For AlN (zinc blende), the isotropic strain giving a volume per atom of 9.66 Å³, to within 0.05 Å³, was sought through a series of calculations with r2SCAN in the unnamed plane-wave code. Calculations could be carried out only at -3, -2.5, -2, -1.5, -1, -0.5 and 0 %.

A first calculation at −1.5 % yielded 9.97 Å³. −2 % was tried next and gave 9.82 Å³. It had been chosen because the value was too high and because a stretched lattice has more volume per atom. A straight line through the last two runs reached the target at about −2.53 %. The nearest available setting, −2.5 %, gave 9.67 Å³. The result lay within the tolerance around the target of 9.66 Å³, so no further run was made.